Setting the band gap of Si2N2O (Cmc2_1) through the choice of biaxial strain in the (010) plane

Which biaxial strain in the (010) plane gives Si2N2O (Cmc2_1) a band gap of 5.8 eV, within 0.1 eV? Runs with HSE06@PBE in GPAW settle it. Before the property calculations, each structure was relaxed with PBEsol. No setting other than 0, +1.2, +2.4 and +3.6 % can be run.

A first calculation at 0 % yields 6.5 eV. The first run used an end setting of the range and its result was too high, so only settings on one side remain. The next is +2.4 %, which gives 6.1 eV. A linear estimate based on the last two runs gives about +4.2 %. The closest setting available is +3.6 %, with 5.8 eV. The result is close enough to 5.8 eV, and the search ends here.